You wanted to know at which strain along [0001] under uniaxial stress CoPdO2 (R-3m) has a density of 8.093 g/cm³, to within 0.006 g/cm³. I ran PBEsol+U in the unnamed plane-wave code at several settings to find out. Only -2, -1, 0, +1 and +2 % are available as settings for these runs.

The run at 0 % came first, with 8.121 g/cm³. With the current value too high, and given that stretching a crystal usually lowers its density, the sensible next step was +1 %. It produced 8.090 g/cm³. Since that falls inside the tolerance, no further runs were needed. In total it took two runs.